# A beginner's guide to choosing among crystals that contain chlorine by density

We want to find, among 10 crystals that contain chlorine, a crystal with a density of 3.8 g/cm³, allowing 0.1 g/cm³ either way. The density is calculated for one candidate after another with r2SCAN in VASP.

Before starting, it helps to list what we already know: the mean atomic mass of every candidate.

| candidate | mean atomic mass (u) |
|---|---|
| Sn2SbCl (P-6m2) | 99 |
| CsGaCl3 (Fm-3m) | 62 |
| FeH4Cl2O2 (C2/m) | 18 |
| Li6NCl3 (P-3m1) | 16 |
| Au5Cl4F (I4/mmm) | 115 |
| CsGeCl3 (R3m) | 62 |
| K2TeCl6 (P2_1/c) | 46 |
| Li8ICl7 (Fm-3m) | 27 |
| Rb2LiInCl6 (R-3m) | 51 |
| Rb6Br5Cl (C2/m) | 79 |

A useful pattern from earlier results: among crystals that contain chlorine, a higher mean atomic mass mostly comes with a higher density. We will use this as a guide.

Our first calculation is for Au5Cl4F, with a result of 6.9 g/cm³.

Too high. The next candidate should have a lower mean atomic mass, so we take K2TeCl6, at 46 u, and get 2.6 g/cm³.

Since the value falls short, we look for a higher mean atomic mass. Rb6Br5Cl has 79 u, and its result is 3.8 g/cm³.

This is within the tolerance of the target, so this crystal is the one we were looking for.